At which thickness of a film with (100) faces would the ionisation energy of CaH2 (Pnma) come to 5.936 eV, within 0.009 eV? We answered this with HSE06@PBE runs in GPAW. The structures had been relaxed beforehand with PBE. The search was limited to the settings for which runs were possible, namely 5.9, 8.9, 11.8 and 14.8 Å.

The first run, at 8.9 Å, gave 6.036 eV.

The value was above the target, and the direction was not yet known, so we tried 14.8 Å next. This gave 5.914 eV.

With the target between the values at 8.9 Å and 14.8 Å, the next choice was 11.8 Å. This gave 5.942 eV.

This met the target: at 11.8 Å, the result was 5.942 eV, reached in three runs.